The search covers 8 films that contain sodium, with the goal of a net spin moment per atom of 0.71 μB to within 0.01 μB. Candidates are calculated one by one with PBE as implemented in VASP. The following table summarizes the density of states near the Fermi level of the candidates, as obtained in earlier calculations.

| candidate | crystal structure | film | DOS within 0.2 eV of the Fermi level (states/eV per atom) |
|---|---|---|---|
| Na2CuO2(010) | Immm | 4.5 Å | 0.269 |
| Na2GaFe2As(100) | – | 8 Å, Ga at the surface | 0.763 |
| NaFeAs(100) | – | 8 Å, As at the surface | 0.515 |
| Na2CoRuO4(010) | C2/m | 7.6 Å | 0.452 |
| NaMnP(100) | P4/nmm | 5.6 Å | 0.545 |
| NaCr2S4(110) | P2/m | 14.9 Å | 0.457 |
| Na2Fe2SnAs(100) | – | 8 Å, Sn at the surface | 0.882 |
| NaLiFe2As2(100) | – | 8 Å, Na at the surface | 0.529 |

The choice is guided by earlier results for films that contain sodium, in which a higher density of states near the Fermi level was mostly accompanied by a larger net spin moment per atom.

1. The first candidate is NaLiFe2As2(100), whose net spin moment per atom comes out as 0.44 μB.
2. The result lies below the target, so the search turns to Na2GaFe2As(100), whose density of states near the Fermi level of 0.763 states/eV per atom is higher. Its calculated value is 0.71 μB.

This crystal meets the target of 0.71 μB within the tolerance, and the search ends after two runs.